Among 13 films that contain tantalum, one with a density of states near the Fermi level of 0.69 states/eV per atom to within 0.04 states/eV per atom is sought. Candidates are calculated one after another, using PBEsol in GPAW. The candidates and their mean nearest-neighbour distance, known from earlier calculations, are as follows.

| candidate | crystal structure | film | mean nearest-neighbour distance (Å) |
|---|---|---|---|
| TaWSi4(010) | Cmmm | 4.0 Å | 2.518 |
| TaW2Mo4(0001) | – | 13 Å, Ta at the surface | 2.632 |
| TaWMo(001) | – | 14 Å, Mo at the surface | 2.698 |
| TiTaSi4(110) | F222 | 8.3 Å | 2.512 |
| TaNbN(11-20) | P3m1 | 6.2 Å | 2.075 |
| TaW(110) | Cmme | 5.2 Å | 2.575 |
| Hf2TaC3(001) | I4/mmm | 6.8 Å | 2.219 |
| Zr2TiTaSi4(100) | – | 7 Å, Ta at the surface | 2.497 |
| TiTaC2(110) | P4/mmm | 4.4 Å | 2.132 |
| Ta3Nb3P2C4(10-10) | – | 8 Å, P at the surface | 2.246 |
| Ta2NbC3(100) | C2/m | 13.3 Å | 2.161 |
| TaB(001) | Cmcm | 4.7 Å | 2.065 |
| Ta3Cu(111) | Cu3Au type | 4.6 Å | 2.721 |

Among films that contain tantalum, a larger mean nearest-neighbour distance has in earlier results mostly gone with a higher density of states near the Fermi level, and the choice is made accordingly.

For the first candidate, Ta3Cu(111), the density of states near the Fermi level comes out as 1.36 states/eV per atom.

As the result lies above the target, Ta3Nb3P2C4(10-10) is chosen next for its smaller mean nearest-neighbour distance of 2.246 Å. It yields 0.68 states/eV per atom.

The result agrees with the target of 0.69 states/eV per atom within the tolerance, and this crystal is therefore the one that was sought.